At which biaxial strain in the (001) plane does the strain normal to the plane of AlGa2InO6 (Cm) come to 0.72 %, within 0.10 %? We answered this with PBE calculations in SIESTA. Only -1.6, -0.8, +0.8 and +1.6 % are available as settings for the runs.

At +0.8 %, the result is −0.44 %.

It is known that a crystal that is stretched in a plane usually gets thinner across it. The result so far was too low, so the next setting was −0.8 %. This gave 0.45 %.

A straight line through the last two runs reaches the target at about −1.29 %. The nearest available setting is −1.6 %, which gives 0.95 %.

The target of 0.72 % lies between the results for −1.6 % and −0.8 %. These settings are neighbours. Neither result is within the tolerance, so the search ends without a match. The closest result, 0.95 %, came from −1.6 %. Interpolating linearly between the two gives about −1.23 %.

The table summarizes the runs described above in chronological order.

```
strain (%)  normal strain (%)
0.8                     −0.44
−0.8                     0.45
−1.6                     0.95
```